**A crystal with a set formation energy, sought among crystals that contain tungsten**

A search is made among 13 crystals that contain tungsten for a formation energy of -0.5883 eV/atom, within 0.0500 eV/atom. One candidate at a time is calculated, with PBEsol in VASP.

The candidates, with their known mean atomic mass:

<table>
<tr><th>candidate</th><th>structure</th><th>mean atomic mass (u)</th></tr>
<tr><td>Ba3WS6</td><td>Fm-3m</td><td>79</td></tr>
<tr><td>W2Si3Ge</td><td>Amm2</td><td>87</td></tr>
<tr><td>Nb2W2Si7Ge</td><td>Pm</td><td>69</td></tr>
<tr><td>ScHfVW2Mo</td><td>Cm</td><td>123</td></tr>
<tr><td>TiNbWC2</td><td>R3m</td><td>70</td></tr>
<tr><td>TaW3Si8</td><td>Cmmm</td><td>80</td></tr>
<tr><td>Ta3Ru5W2</td><td>P4/mmm</td><td>142</td></tr>
<tr><td>Nb2W2Si3Ge</td><td>Pmm2</td><td>89</td></tr>
<tr><td>NbW2CN2</td><td>Amm2</td><td>83</td></tr>
<tr><td>RbW2O6</td><td>Fm-3m</td><td>61</td></tr>
<tr><td>TaW2Mo</td><td>F-43m</td><td>161</td></tr>
<tr><td>NbW4MoSi8Ge4</td><td>Amm2</td><td>80</td></tr>
<tr><td>WMoSi4</td><td>P4/nmm</td><td>65</td></tr>
</table>

Previous results for crystals that contain tungsten indicate that a higher mean atomic mass mostly comes with a higher formation energy. Candidates were chosen with this in mind. For W2Si3Ge, taken first, the formation energy is -0.3227 eV/atom. The result is too high, so a crystal with a lower mean atomic mass is taken next: TiNbWC2, with 70 u. It gives -0.5603 eV/atom. With this, a crystal matching the target of -0.5883 eV/atom is identified. The search ends here.